**Search of crystals that contain bismuth for a target minimum direct gap**

Which of 9 crystals that contain bismuth has a minimum direct gap of 0.873 eV within 0.020 eV? Candidates are calculated one at a time with r2SCAN+D3(BJ) in the unnamed code. The crystal structures were relaxed beforehand with a different method, PBE+D3(BJ).

The candidates and their known mean atomic mass values are as follows.

```
candidate     structure  mean atomic mass (u)
AuBiCl4            Cmmm                 91.29
BiSb3Te2Se3S         Cm                109.84
AuBiBr4            Cmmm                120.93
BiSbS3               Cm                 85.38
BiSbSe3              Cm                113.53
BiSb3Te3Se3          Pm                119.40
BiSbS3             C2/m                 85.38
AuBiF4             Cmmm                 80.32
Bi3SbTe5Se           Cm                146.57
```

Among crystals that contain bismuth, mean atomic mass and minimum direct gap mostly move in opposite directions in earlier results: a higher mean atomic mass goes with a smaller minimum direct gap. The search uses this.

BiSbS3 (C2/m) is calculated first. Its minimum direct gap is 0.439 eV. The last value is too low. Moving to a lower mean atomic mass, the next candidate is AuBiF4, with 80.32 u. It gives 0.865 eV. This crystal satisfies the requirement, so no further candidates are checked. Total: two runs.